## Biaxial strain in the (11-20) plane as a control on the strain normal to the plane of BaTiO3 (R3m)

This section traces a search for the biaxial strain in the (11-20) plane at which the strain normal to the plane of BaTiO3 (R3m) equals 0.751 %, within 0.070 %, based on r2SCAN calculations performed in the unnamed code. It should be kept in mind that the calculations were restricted to -1.6, -0.8, +0.8 and +1.6 %.

At +1.6 %, the initial run returns -0.589 %. The current value is too low, and the physics offers a clear guide here: a crystal that is stretched in a plane usually gets thinner across it. Following this, the search turns to +0.8 %, where the value is -0.301 %. A linear estimate from the last two results places the target near -2.12 %. We therefore run at -1.6 %, the closest available setting, and obtain 0.720 %. That result is close enough to the target, so no further runs are needed. In total the search took three runs.

The table below lists every run described above, in the order in which it was carried out.

| strain (%) | normal strain (%) |
|---|---|
| 1.6 | -0.589 |
| 0.8 | -0.301 |
| -1.6 | 0.720 |